Searching crystals of three elements for one with the wanted minimum direct gap

Among 15 crystals of three elements, the aim was to find one whose minimum direct gap is 1.872 eV, give or take 0.100 eV. Each candidate was calculated in turn with MS2, using VASP 6.6.1. The table below gives the formation energy for each candidate, taken from earlier calculations.

```
candidate	structure	formation energy (eV/atom)
SrGeO3	cubic perovskite	-2.3910
Tl3I2Br	P-6m2	-0.7058
LaScO3	P-6m2	-3.3779
MgMoN2	P6_3/mmc	-0.9794
Si3Ge5Sn2	I-4m2	0.0910
HgPbSe2	P-4m2	-0.1876
KTlBr2	P-3m1	-1.3524
KNbO3	Amm2	-2.5533
HfGeO4	Cmmm	-2.6799
Cd2SeS	P6_3mc	-0.5892
GaInP2	P-4m2	-0.2934
CsCdF3	cubic perovskite	-2.4492
MgTiO3	P4mm	-2.8725
NaTaO3	cubic perovskite	-2.7376
Bi2SeO2	I4/mmm	-1.0780
```

I chose candidates with one trend in mind: in earlier results for crystals of three elements, those with a higher formation energy tend to have a smaller minimum direct gap.

First up was HgPbSe2, at 0.884 eV. Too low, so I moved to a crystal with a lower formation energy, namely MgMoN2 (−0.9794 eV/atom), which gave 1.803 eV. So this is the crystal in question, and the search ended after two runs.